The question was which of 9 crystals that contain barium had a bulk modulus of 148 GPa, within 4 GPa. It was answered by SevenNet-l3i5 calculations in SevenNet, one candidate after another.

Values of the formation energy were available from earlier calculations for all candidates. They are collected in the table below.

```
candidate               formation energy (eV/atom)
Ba3SrZr4O12 (Pm)                             −3.23
BaCaHf2O6 (P4/mmm)                           −3.31
Ba4ZrHfPb2O12 (I4/mmm)                       −2.50
Ba4CaO5 (I4/m)                               −2.54
BaTiTe3 (P6_3/mmc)                           −1.13
BaSrHf2O6 (Pmc2_1)                           −3.38
Ba2CeNbO6 (P4/mmm)                           −2.92
BaCaZr2O6 (Pmm2)                             −3.18
Ba2As2O5 (P2_1/c)                            −2.06
```

The choice of the next candidate was guided by earlier results for crystals that contain barium: in these, a higher formation energy was mostly found together with a lower bulk modulus. The first calculation, for Ba4CaO5, gave a bulk modulus of 69 GPa. This was too low, so a crystal with a lower formation energy came next: BaSrHf2O6, with a formation energy of −3.38 eV/atom. It gave 150 GPa. This crystal satisfied the target within the tolerance, and no further candidates were checked.